### Among crystals with the rock-salt structure, one with the right volume per atom

To find which of 10 crystals with the rock-salt structure reaches a volume per atom of 23.6 Å³, to within 0.7 Å³, the candidates go through LDA calculations in Quantum ESPRESSO one at a time.

For each candidate, the table below gives its mean atomic mass, which is known beforehand.

```json
[
  {"candidate": "CuBr", "mean atomic mass (u)": 72},
  {"candidate": "NaF", "mean atomic mass (u)": 21},
  {"candidate": "NbAs", "mean atomic mass (u)": 84},
  {"candidate": "CaS", "mean atomic mass (u)": 36},
  {"candidate": "LiBr", "mean atomic mass (u)": 43},
  {"candidate": "BP", "mean atomic mass (u)": 21},
  {"candidate": "TiN", "mean atomic mass (u)": 31},
  {"candidate": "GaP", "mean atomic mass (u)": 50},
  {"candidate": "SrSe", "mean atomic mass (u)": 83},
  {"candidate": "LaSe", "mean atomic mass (u)": 109}
]
```

A pattern from earlier results for crystals with the rock-salt structure helps here: those whose mean atomic mass is higher mostly have a volume per atom that is larger.

First up is CuBr, which gives 17.4 Å³.

Since the result is too low, the search turns to LaSe, whose mean atomic mass is higher at 109 u. Its result is 26.7 Å³.

The result lies above the target. We move to a crystal with a lower mean atomic mass, NbAs (84 u), and get 17.4 Å³.

Across three runs, the results and the guiding rule narrowed the likely mean atomic mass of the wanted crystal to between 84 u and 109 u. Yet the list of untried candidates holds none in that range. The search therefore closes with LaSe as the closest result, at 26.7 Å³.